For GePb (zinc blende), the biaxial strain in the (110) plane is varied until the Fermi velocity comes to 7.61 ×10⁵ m/s within 0.03 ×10⁵ m/s, with each run calculated by WC in FLEUR. As input, the calculations used structures previously relaxed with PBE. We can run the calculations at 0, +0.75, +1.5 and +2.25 %, and at no other settings.

A first run at 0 % comes out at 8.14 ×10⁵ m/s.
Starting from an end setting gave a result that is too high. The search therefore proceeds in the one direction left open, to +0.75 %, where the result is 8.01 ×10⁵ m/s.
Not far enough yet. Continuing in the same direction to +1.5 % gives 7.88 ×10⁵ m/s.
That step went the right way but not far enough, so the next run is at +2.25 %. It gives 7.62 ×10⁵ m/s.
This lies within the tolerance, so the search ends here.